Using the unnamed code with r2SCAN, we determine the share of V replaced by Hf at which the lattice parameter a of VCo (CsCl type) comes to 3.04 Å, allowing a tolerance of 0.01 Å. Runs are limited to 0, 25, 50, 75 and 100 %, and no intermediate settings are available.

The initial calculation at 100 % yields 3.17 Å. At the extreme setting used first, the value was too high. Settings on one side are therefore the only ones left, and 50 % was tried next. It gave 3.04 Å. The result is within the tolerance of the target value, so no further runs are needed.